For Li2TaNbO6 (R-3), a volume per atom of 10.67 Å³ is targeted, with a tolerance of 0.02 Å³. The biaxial strain in the (0001) plane is varied, and each setting is calculated with PBEsol in VASP 6.6.1. The available runs cover the settings 0, +0.8, +1.6 and +2.4 %. No other setting can be run.

The first run, at 0 %, gives 10.58 Å³.

It is known that stretching a crystal usually gives it more volume. With the current value too low, this fixes the side on which the next setting lies. The run at +1.6 % gave 10.79 Å³.

A linear estimate puts the target at roughly +0.69 %. The nearest setting, +0.8 %, gives 10.68 Å³.

With this result, the target of 10.67 Å³ is met within the tolerance. The search is complete.